Which biaxial strain in the (001) plane gives the target volume per atom in Ba2SrHfTi2O9 (Cmmm)

The question is what biaxial strain in the (001) plane brings the volume per atom of Ba2SrHfTi2O9 (Cmmm) to 13.433 Å³, give or take 0.040 Å³. It is settled by MACE-MPA-0 calculations in MACE 0.3.16. Runs are possible only at -2, -1, 0, +1 and +2 %.

First run at -1 %: the result is 13.262 Å³.

0 % is tried next because the value so far is too low and stretching a crystal usually gives it more volume. The result is 13.437 Å³.

The run at 0 % gives 13.437 Å³, which meets the target of 13.433 Å³.